The task: find, among 10 crystals of four elements, one with a band gap of 0.7 eV, to within 0.1 eV. Each candidate is calculated separately with PBEsol in Quantum ESPRESSO. From earlier calculations, the formation energy of each candidate is known:

```
candidate,structure,formation energy (eV/atom)
Sc2AlGaN4,Imm2,-1.3541
Li2TiNiS4,P2/m,-1.0969
NaNbSO2,P4/mmm,-1.9814
Zr4Al2CO,P-3m1,-1.1016
HfW4CN4,R3m,-0.3134
GaIn3As3P,R3m,-0.1938
Hf2VRuO8,Cmm2,-2.6143
ZrSnPb2O6,Pmm2,-2.0061
CaZnSi2O6,C2/c,-2.7113
Sr2NbGaO6,Fm-3m,-2.7962
```

Earlier results for crystals of four elements give a useful rule. A higher formation energy mostly comes with a smaller band gap. So the formation energy guides the choice.

For Li2TiNiS4, the first candidate, the band gap is 0.0 eV. Too low. We move to a lower formation energy and pick Sc2AlGaN4, whose formation energy is -1.3541 eV/atom. This gives 0.7 eV. The result is within the tolerance of the target. We have found the crystal.